Adjusting biaxial strain in the (10-10) plane to reach a target mean nearest-neighbour distance for YScO3 (P6_3/mmc)

To identify the biaxial strain in the (10-10) plane giving a mean nearest-neighbour distance of 2.1197 Å (tolerance 0.0010 Å) for YScO3 (P6_3/mmc), we performed PBE calculations in VASP at several settings. Runs are available at -1.2, 0, +1.2 and +2.4 % and at no other settings.

A calculation at -1.2 % gives a value of 2.1058 Å. Given that stretching a crystal usually moves its atoms apart, and that the value found so far is too low, the search continues at 0 %. The result there is 2.1191 Å. This meets the target within the tolerance, and the search is therefore complete.